## Selecting a crystal from crystals of space group R3m that contain carbon by its elastic constant C12

An elastic constant C12 of 131 GPa, within 4 GPa, is the target. The 11 candidates are crystals of space group R3m that contain carbon, and each is calculated individually with PET-MAD-S 1.6 in UPET 0.3.1.

The table below lists the formation energy for each candidate. The values come from earlier calculations.

| candidate | formation energy (eV/atom) |
|---|---|
| TiSiC2 | −0.2248 |
| ZrTa4W3C8 | −0.4122 |
| Si4GeC5 | −0.1976 |
| ZrNb4C2N3 | −1.1145 |
| HfMoCN | −0.8976 |
| SiSn3C | 0.5902 |
| Ti4TaC2N3 | −1.5181 |
| TiNb4C2N3 | −1.1060 |
| HfNbSiC | −0.6735 |
| TaSi8SnC10 | −0.1022 |
| VGaC2 | 0.2625 |

Earlier results for crystals of space group R3m that contain carbon point to a relation between formation energy and elastic constant C12. A higher formation energy mostly comes with a lower elastic constant C12. The search is guided by this relation.

ZrTa4W3C8 is calculated first. The result is 176 GPa.

Since the result is too high, VGaC2 is chosen next for its higher formation energy of 0.2625 eV/atom. It yields 128 GPa.

With this result, the target of 131 GPa is met within the tolerance. The crystal sought has thus been found.